Sought: the thickness of a film with (010) faces that gives Ni3Sn3Bi (Cm) a mean nearest-neighbour distance of 2.5997 Å, within 0.0010 Å. All runs were made with MACE-MPA-0 in MACE. No settings other than 4.1, 6.1, 8.2 and 10.2 Å were considered in the calculations.

The search is started at 4.1 Å, where 2.5362 Å is obtained.

The extreme setting used first gave too low a value. Consequently, only the settings on one side were left to be tried, and the run with 8.2 Å followed, yielding 2.5993 Å. The deviation from the target is within the tolerance. The search was therefore closed.